Target: a mean nearest-neighbour distance of 1.8953 Å for W2MoO9 (P4/mmm), tolerance 0.0010 Å. Variable: pressure. Calculations: PBEsol in VASP 6.6.1. Calculations can be carried out for 0, 2, 4 and 8 GPa only, and at no other setting.

At 0 GPa, the first result is 1.9000 Å. Value so far: too high. Known behaviour: pressure usually brings the atoms closer together. Next setting: 4 GPa, result 1.8896 Å. The last two runs, joined by a straight line, give an estimate of about 1.8 GPa. The next run is at 2 GPa, the nearest setting available, and gives 1.8947 Å. This satisfies the tolerance, so no further runs are needed. Total: three runs.